# Searching crystals of space group P3m1 for a given longitudinal speed of sound

Here 14 crystals of space group P3m1 are searched for a longitudinal speed of sound of 4.7 km/s, within 0.1 km/s. SevenNet-l3i5 runs in SevenNet take them one after another.

For all candidates, the mean atomic mass is available beforehand:

```
candidate  mean atomic mass (u)
MgZnCdTe3                  97.5
MgHg2S3                    86.9
HfWC                      124.8
GaInP2                     61.6
YAlO3                      32.8
TaNbN                      96.0
Ga2SbAs                    84.0
GaB2SbP2                   45.8
MgZn2CdO4                  41.4
AlBBiAs                    80.4
MgSnN2                     42.8
ZrHfAlN3                   56.5
Si5Ge6Sn                   57.9
LuScAl2O6                  37.0
```

The choice rests on earlier results for crystals of space group P3m1. There, the longitudinal speed of sound is mostly lower where the mean atomic mass is higher.

A first run on MgHg2S3 returns a longitudinal speed of sound of 3.5 km/s.

Too low. A crystal with a lower mean atomic mass comes next: ZrHfAlN3, at 56.5 u. It gives 6.8 km/s.

Joining the last two results by a straight line points to a mean atomic mass of roughly 75.8 u. AlBBiAs lies nearest with 80.4 u and yields 3.9 km/s.

The last result is below the target, so the search moves to a lower mean atomic mass. Si5Ge6Sn, with 57.9 u, gives 5.1 km/s.

Linear estimate from the last two results: a mean atomic mass near 65.4 u. Of the remaining candidates, GaInP2, at 61.6 u, comes nearest. Result: 4.9 km/s.

The search ends without a match. Judging by the results so far and the rule behind the search, the wanted crystal should have a mean atomic mass between 61.6 u and 80.4 u. None of the untried candidates falls in that range. The closest result was that of GaInP2, at 4.9 km/s.